The aim is to find the pressure at which the volume per atom of NbBi2O6 (Pbca) reaches 11.37 Å³, within 0.10 Å³. Calculations with PBEsol in the unnamed code are used. Only the settings 0, 5, 10 and 20 GPa are accessible to the calculations.

Starting at 0 GPa, the result is 13.47 Å³. Because pressure lowers the volume per atom, a value that is too high points to the next setting, 10 GPa. It gives 11.99 Å³. The last step went the right way but not far enough, so 20 GPa is next. It gives 11.34 Å³. This is within tolerance of the target, 11.37 Å³, and the search ends after three runs. An interpolation between runs gives about 19.54 GPa for exactly 11.37 Å³.